# Finding the biaxial strain in the (010) plane that gives Ni2Pd2Si3Ge (Pm) a desired mean nearest-neighbour distance

We next determine the biaxial strain in the (010) plane that gives Ni2Pd2Si3Ge (Pm) a mean nearest-neighbour distance of 2.3579 Å, within 0.0004 Å, through a series of r2SCAN calculations in GPAW. Runs are available at -0.75, 0, +0.75 and +1.5 % and at no other settings.

The first run, at +1.5 %, gives 2.3664 Å. The value so far is too high. Since stretching a crystal usually moves its atoms apart, the next run moved to +0.75 %, which gave 2.3649 Å. We are closer now but not there yet, so we went on to 0 % and found 2.3616 Å. From a straight line through the last pair of results, the target should be reached near -0.84 %. The nearest setting available to us is -0.75 %, and it yields 2.3577 Å. This meets the target of 2.3579 Å within the tolerance, which concludes the search.

The following table brings together each of these runs in the order they were made.

| strain (%) | mean nearest-neighbour distance (Å) |
|---|---|
| 1.5 | 2.3664 |
| 0.75 | 2.3649 |
| 0 | 2.3616 |
| -0.75 | 2.3577 |